For GeSnO4 (P2/c), we looked for the biaxial strain in the (001) plane at which the in-plane stress was 4.5 GPa, give or take 0.9 GPa. We ran rigid-ion Morse in LAMMPS 22 Jul 2025 at one setting after another. We restricted ourselves to -2, -1, +1 and +2 %, because no calculations could be carried out at any other setting.

As a starting point we chose -2 %. The result was -9.7 GPa.

We were too low at this stage. Since more stretching needs more tensile stress, we moved to +1 %, on the side that should correct this. That run gave 4.1 GPa.

The value lay within the tolerance, and the search was complete after two runs.